Which of 10 crystals that contain sulfur has an electronic permittivity of 6.6, within 0.1? The electronic permittivity is calculated for one candidate at a time with r2SCAN in the unnamed plane-wave code. For each candidate, the band gap from earlier calculations is as follows.

```json
[
  {"candidate": "CaMg2S3", "structure": "P-3m1", "band gap (eV)": 3.28},
  {"candidate": "Al2TeS2", "structure": "I4_1md", "band gap (eV)": 3.12},
  {"candidate": "Cs4Au6S5", "structure": "P31m", "band gap (eV)": 2.56},
  {"candidate": "Ga2InAg3S6", "structure": "C2/m", "band gap (eV)": 1.40},
  {"candidate": "Mg3ZnS4", "structure": "P-43m", "band gap (eV)": 3.58},
  {"candidate": "Zn2AlAgSO3", "structure": "Cm", "band gap (eV)": 0.99},
  {"candidate": "Li2MgSiSe3S", "structure": "Cm", "band gap (eV)": 2.96},
  {"candidate": "Al3GaTe2S4", "structure": "Cm", "band gap (eV)": 2.35},
  {"candidate": "AgGaS2", "structure": "R-3m", "band gap (eV)": 1.24},
  {"candidate": "Cd2PbSe2S", "structure": "I-4m2", "band gap (eV)": 1.43}
]
```

Candidates are selected according to a trend among crystals that contain sulfur: earlier results show that a larger band gap mostly goes with a lower electronic permittivity.

The first candidate, Al3GaTe2S4, gives an electronic permittivity of 5.3. Since the value is too low, Ga2InAg3S6 follows, with its smaller band gap of 1.40 eV. The result is 7.0. A straight line through the last two results puts the target at a band gap of about 1.62 eV. Of those left, Cd2PbSe2S comes nearest (1.43 eV) and gives 6.6. This meets the target of 6.6 within the tolerance, so the crystal is the one looked for.